The strain along [0001] under uniaxial stress is varied for KSnS2 (R-3m). The aim is a mean nearest-neighbour distance of 2.893 Å, with a tolerance of 0.001 Å. UPET 0.3.1 computes each run with PET-OMat-S. The available settings are 0, +1, +2 and +3 %. No others can be used.

A run at 0 % comes first. It returns 2.881 Å.

The value so far is too low. We know that stretching a crystal usually moves its atoms apart. The next setting is therefore +2 %. It gives 2.889 Å.

The linear estimate from the last two runs is about +3.0 %. We run the nearest setting, +3 %. The result is 2.893 Å.

The target of 2.893 Å is met within the tolerance. The search stops here.